To find where the volume per atom of Ta2NbN3 (R32) equals 10.772 Å³ within 0.020 Å³, we vary the biaxial strain in the (10-10) plane and calculate each setting with SevenNet-l3i5 in SevenNet 0.13.0. We compute this quantity only at -1.6, -0.8, 0, +0.8 and +1.6 %.

The search begins at +1.6 %, which yields 11.239 Å³. With the current value too high, we turn to 0 %, because stretching a crystal usually gives it more volume. This run yields 11.003 Å³. A linear estimate from the last two runs puts the target near -1.57 %, so we run at -1.6 %, the closest available setting, and obtain 10.780 Å³. With this value inside the tolerance around the target of 10.772 Å³, the search concludes.